The aim is the biaxial strain in the (001) plane that brings the band gap of YSc2In2N5 (Cm) to 1.03 eV within 0.01 eV. The calculations use LDA in SIESTA 5.4.2. All structures used here were relaxed beforehand with PBE. Calculations are available only at -3, -2, -1 and 0 %.

At 0 %, the first calculation yields 1.12 eV. At the extreme setting the first result was too high, which leaves settings on one side only. The next run, at -1 %, gave 1.08 eV. A straight line through the last two runs reaches the target at about -2.2 %. The nearest available setting, -2 %, gives 1.03 eV. This value falls within the tolerance, and no further runs are needed.